Finding the biaxial strain in the (0001) plane that gives GeSn2Te3 (P-3m1) a target density

Using MACE 0.3.16 at the MACE-MPA-0 level, we search for the biaxial strain in the (0001) plane that brings the density of GeSn2Te3 (P-3m1) to 6.140 g/cm³ within 0.010 g/cm³. Within this study, simulations are restricted to -2, -1, 0, +1 and +2 %.

The first run, at -1 %, gives 6.303 g/cm³. The value so far is too high. Since stretching a crystal usually lowers its density, the next run uses 0 % and gives 6.242 g/cm³.

The linear estimate from the last two runs is about +1.7 %. At +2 %, nearest to it, the result is 6.136 g/cm³. With 6.136 g/cm³ at +2 %, the target of 6.140 g/cm³ is reached in three runs.